At which biaxial strain in the (100) plane does the minimum direct gap of Si2GeO6 (C222) come to 4.335 eV, within a tolerance of 0.020 eV? This is established through calculations with optB88-vdW using VASP. Structural relaxation preceded these calculations and was performed with PBEsol. The set of permitted settings comprises -2, -1, 0, +1 and +2 % and nothing beyond these.

The first run, at 0 %, gives 4.453 eV. The value exceeds the target, but one run gives no indication of the direction to take. A second run at +2 % gives 4.224 eV. Drawing a straight line through the two most recent runs gives an estimate of about +1.0 %. Of the available settings, +1 % lies nearest, and the run there gives 4.347 eV. The result is therefore close enough to the target of 4.335 eV, and the search ends after three runs.